To answer at which uniaxial strain along z the shortest interatomic distance of ZnS (zinc blende) reaches 2.319 Å within 0.001 Å, runs with PBEsol in the unnamed plane-wave code are carried out. Only the settings -3, -1.5, -1, -0.5, 0, +0.5, +1, +1.5, +2 and +3 % were available for the runs.

Starting at +1.5 %, the calculation gives 2.331 Å. It is known that stretching a crystal usually moves its atoms apart. With the present value too high, the next run therefore uses -1 %, which yields 2.312 Å. Linear estimation from the last two runs gives about -0.08 %. Of the available settings, 0 % lies nearest, and it yields 2.319 Å. This is within the tolerance, so the search ends here.

Gathered here, in order of execution, are all the runs discussed in the preceding paragraphs.

| strain (%) | shortest distance (Å) |
|---|---|
| 1.5 | 2.331 |
| -1 | 2.312 |
| 0 | 2.319 |